To find the strain along [001] under uniaxial stress at which the minimum direct gap of HfO2 (P2_1/c) comes to 6.085 eV (within 0.010 eV), I did a series of HSE06@PBE calculations with GPAW. For the geometries, I used structures relaxed with PBEsol. Runs are possible at -3, -2, -1 and 0 % and at no setting in between.

The first run, at 0 %, gave 5.970 eV.

After the first result came back too low at an end of the range, the search could only go one way. −2 % was next in line and returned 6.088 eV.

That was close enough, so the search ended after two runs.